**Screening bismuth-doped crystals for a target substitution energy**

The workflow calculates the substitution energy of 9 bismuth-doped crystals, one at a time. It stops when a result lies within 0.20 eV of 4.88 eV. The calculations use SevenNet-0 in SevenNet.

Earlier calculations provide the starting data. The table lists the change in volume per atom for each candidate.

```
candidate,crystal structure,defect,change in volume (%)
GaP,zinc blende,"Bi-doped, cell of 32 atoms",2.06
Si3Ge3N8,Imm2,"Bi-doped, cell of 28 atoms",5.21
SnSe,rock salt,"Bi-doped, cell of 32 atoms",0.64
SiSn,P3m1,"Bi-doped, cell of 24 atoms",1.29
ZnHgTeSe,Pmm2,"Bi-doped, cell of 32 atoms",0.29
Li2NbOsO6,R-3,"Bi-doped, cell of 40 atoms",2.95
BaAg2SnS4,I222,"Bi-doped, cell of 32 atoms",1.28
TaN,WC type,"Bi-doped, cell of 36 atoms",2.50
SiC,wurtzite,"Bi-doped, cell of 36 atoms",4.01
```

Earlier results for bismuth-doped crystals show that those with a larger change in volume per atom mostly have a higher substitution energy. This guides the choice of candidates.

The search starts with Bi-doped BaAg2SnS4. The result is 0.88 eV. The value is too low. Bi-doped SiC is calculated next, because its change in volume per atom of 4.01 % is larger. The result is 4.95 eV. This value, 4.95 eV for Bi-doped SiC, lies within the tolerance. The search is complete after two runs.